Target: a volume per atom of 16.11 Å³ for W3Mo4 (Fmmm), within 0.03 Å³. Parameter: biaxial strain in the (001) plane. Method: PBE in VASP 6.6.1. Permitted settings for the runs: -1.6, -0.8, 0, +0.8 and +1.6 %.

At +1.6 %, the calculated value is 16.25 Å³.

The current result is too high. Since stretching a crystal usually gives it more volume, the next run uses +0.8 %, on the side this indicates. It gives 16.11 Å³. The deviation from the target is within the tolerance, which ends the search.